Data on GaCuSeS (P3m1): biaxial strain in the (11-20) plane and the resulting volume per atom

The aim is to find the biaxial strain in the (11-20) plane at which the volume per atom of GaCuSeS (P3m1) reaches 21.500 Å³, to within 0.020 Å³. The volume per atom is calculated with PET-OMat-S in UPET. Calculations are available only at the following settings: -1, -0.5, 0, +0.5 and +1 %.

The first run, at 0 %, gives 21.289 Å³. As the result to date is too low, and because stretching a crystal usually gives it more volume, the search moves to +1 %. This gives 21.491 Å³. That is close enough to 21.500 Å³, and no further runs are made. In total two runs were needed.